Among 13 crystals that contain tellurium, I want the one whose transverse speed of sound comes to 2.297 km/s within 0.030 km/s. The transverse speed of sound is calculated with SevenNet-l3i5+D3(BJ) in SevenNet 0.13.0, candidate by candidate.

For each candidate the mean nearest-neighbour distance is already known from earlier calculations, as follows.

| candidate | structure | mean nearest-neighbour distance (Å) |
|---|---|---|
| Mg5Zn3TeSeS6 | Cm | 2.41 |
| Sb2Te3 | R-3m | 3.04 |
| Bi2Sb4Te8Se | Cm | 2.99 |
| BeCd3Te2Se2 | P3m1 | 2.58 |
| Cd3HgTe2Se2 | P3m1 | 2.72 |
| Zn3Cd2Te5 | R3m | 2.69 |
| Zn5TeSe2S2 | I-4m2 | 2.42 |
| Mg4TeSe3 | Cm | 2.59 |
| SrTe | rock salt | 3.31 |
| Zn3HgTe4 | P3m1 | 2.67 |
| MgZn4CdTe6 | Cm | 2.67 |
| AlInCu2Te4 | I-4 | 2.60 |
| Mg8TeSeS6 | Cm | 2.46 |

In earlier results for crystals that contain tellurium, mean nearest-neighbour distances and transverse speeds of sound mostly move in opposite directions, a larger mean nearest-neighbour distance with a lower transverse speed of sound. That guides which candidate I try.

1. I start with Bi2Sb4Te8Se: 1.521 km/s.
2. Too low, so next a crystal with a smaller mean nearest-neighbour distance: Zn5TeSe2S2, at 2.42 Å. It gives 2.107 km/s.
3. That is below the target. I move to a smaller mean nearest-neighbour distance and take Mg5Zn3TeSeS6 (2.41 Å), which gives 2.281 km/s.

This is the crystal sought. Search finished after three runs.